For Fe (I4/mmm), which biaxial strain in the (100) plane gives a mean nearest-neighbour distance of 2.37 Å within 0.01 Å? Calculations with PBE in VASP 6.6.1 answer this. The run grid is fixed at -3, -2, -1 and 0 %. Points between these settings cannot be run.

Run 1 at -1 % gives 2.39 Å. The value so far is too high. Since stretching a crystal usually moves its atoms apart, the next setting is -3 %. It gives 2.35 Å.

A linear estimate puts the target near -2.0 %. The run at -2 %, the nearest available, gives 2.37 Å. The target was 2.37 Å. This result is within the tolerance, so the search stops.

The runs above are summarized in the table below, oldest first.

```json
[
  {"strain (%)": -1, "mean nearest-neighbour distance (Å)": 2.39},
  {"strain (%)": -3, "mean nearest-neighbour distance (Å)": 2.35},
  {"strain (%)": -2, "mean nearest-neighbour distance (Å)": 2.37}
]
```